For Cu2AgSn (R3m), which pressure brings the mean nearest-neighbour distance to 2.58 Å, within 0.01 Å? We calculate it with PET-MAD-S 1.6, using UPET. The settings we can actually compute are 0, 2, 4 and 8 GPa, and no others.

At 0 GPa the result is 2.63 Å. So far the result is too high. The physics helps here: pressure usually brings the atoms closer together. Following that, we run 4 GPa and obtain 2.60 Å. Drawing a line through the last two points puts the target near 6.7 GPa. We take 8 GPa, the closest option, and get 2.58 Å. That is inside the tolerance. No further runs are needed.